Below, the biaxial strain in the (0001) plane is varied for SiSn (wurtzite) until its density lies within 0.01 g/cm³ of 4.33 g/cm³. The calculations were done in GPAW 26.7.0 with r2SCAN. Calculations are available only at the following settings: 0, +0.75, +1.5 and +2.25 %.

A first calculation at 0 % yields 4.49 g/cm³. At this point the result is too high. It is known that stretching a crystal usually lowers its density. The search therefore continues with +0.75 %, and the value becomes 4.44 g/cm³. Drawing a straight line through the last two results, we expect the target at about +2.40 %. The run at +2.25 %, the nearest setting we can use, gives 4.33 g/cm³. The result lies within the tolerance, and no further runs are needed.